### Which of the crystals of space group Cm has the wanted band gap?

The task: find, among 10 crystals of space group Cm, a crystal whose band gap is 1.823 eV, within 0.100 eV. Each candidate gets its own r2SCAN calculation in GPAW. The calculations start from crystal structures that PBEsol has already relaxed.

The table lists the mean atomic mass of each candidate, which we already know.

| candidate | mean atomic mass (u) |
|---|---|
| AlGa2AsP2 | 50.5 |
| YAl2Ga4InN8 | 40.5 |
| AlGa2N3 | 34.7 |
| AlGaIn4N6 | 53.3 |
| GaAlN2 | 31.2 |
| AlGa2As3 | 65.2 |
| AlGa2P3 | 43.2 |
| TlGeI2Br | 122.1 |
| Al2Ga3As3P2 | 55.0 |
| Ta2As3P | 102.9 |

Earlier results for crystals of space group Cm show that those with a higher mean atomic mass mostly have a smaller band gap. We use this to guide the choice. We start with AlGa2As3, whose band gap comes out at 1.310 eV. Too low. A lower mean atomic mass should help, so we try AlGa2AsP2 (50.5 u) and get 1.794 eV. That value matches the target, 1.823 eV, and the search ends after two runs.